Calculations in VASP with LDA are used here. They should find the pressure at which BeSe (zinc blende) reaches an elastic constant C12 of 85 GPa, within 2 GPa. We may pick from 0, 4, 8 and 12 GPa. No other setting can be run.

Run one is at 0 GPa. It yields 57 GPa. At the end of the range, the first run gave a value that is too low. That leaves settings on one side only. Next is 8 GPa, which gives 85 GPa. This is within the tolerance. The search ends.